Which of 8 crystals of space group I-4m2 that contain carbon has a formation energy of −0.22 eV/atom, within 0.04 eV/atom? This was determined by calculating the formation energy of one candidate at a time in the unnamed code with r2SCAN.

The following table lists the previously calculated volume per atom of each candidate.

| candidate | volume per atom (Å³) |
|---|---|
| SnC | 16.78 |
| Ge2SnPb2C | 26.27 |
| TaNb2VC4 | 10.72 |
| Si4PbC5 | 11.66 |
| Si4GeC5 | 10.64 |
| Si4SnC5 | 11.34 |
| Si5C | 16.48 |
| VWC | 11.79 |

Since earlier results for crystals of space group I-4m2 that contain carbon show that a higher formation energy is mostly found together with a larger volume per atom, the candidates were chosen accordingly.

Si4SnC5 was calculated first and gives −0.07 eV/atom. As the result is above the target, Si4GeC5 was chosen next for its smaller volume per atom (10.64 Å³). This gives −0.22 eV/atom. The search therefore stops here, since this is the crystal that was sought.